Strain along [1-100] under uniaxial stress and the transverse strain of Ga4TeSeS2 (P3m1)

The task is to find the strain along [1-100] under uniaxial stress at which the transverse strain of Ga4TeSeS2 (P3m1) reaches 0.287 %, within 0.050 %. optB88-vdW calculations in SIESTA provide the answer. The available runs cover -2, -1, +1 and +2 % and no settings in between.

The first run, at -2 %, gives 0.601 %. The current result is too high, and a crystal that is stretched in one direction usually shrinks across it. The search therefore tries +1 % next and obtains -0.197 %. A straight line through the last two runs reaches the target at about -0.8 %. The nearest available setting is -1 %, which gives 0.303 %. That result meets the tolerance, and the search ends after three runs.